We search 11 crystals of two elements for one with a minimum direct gap of 4.088 eV, within 0.200 eV. One candidate at a time is calculated with HSE03 in VASP 6.6.1. The structures used here are not relaxed with the same method. They were relaxed earlier with PBE.

For every candidate, the mean atomic mass is already known. It is listed in the table below.

```
candidate    structure  mean atomic mass (u)
SiGe              P3m1                  50.4
TeO2        P2_12_12_1                  53.2
Bi2Se3            Pnma                 131.0
SiSn              Pmm2                  73.4
CdSe       zinc blende                  95.7
TlCl         rock salt                 119.9
Sn3N4           P6_3/m                  58.9
ZrO2          P4_2/nmc                  41.1
SiC        zinc blende                  20.0
SiC              P-6m2                  20.0
TlCl         CsCl type                 119.9
```

For crystals of two elements, earlier results give a useful rule: when the mean atomic mass is higher, the minimum direct gap is mostly smaller. The choice below follows this rule.

1. Starting with Sn3N4, we obtain 0.952 eV.
2. The result is below the target. The next choice is a crystal with a lower mean atomic mass: SiC (zinc blende), at 20.0 u. It gives 5.487 eV.
3. Linear estimate from the last two results: mean atomic mass about 32.0 u. The nearest remaining candidate, ZrO2 at 41.1 u, gives 5.479 eV.
4. This is too high, so the next candidate should have a higher mean atomic mass. We take TeO2, whose mean atomic mass is 53.2 u. It gives 4.069 eV.

The value is within the tolerance. This crystal is therefore the one sought, and the search ends after four runs.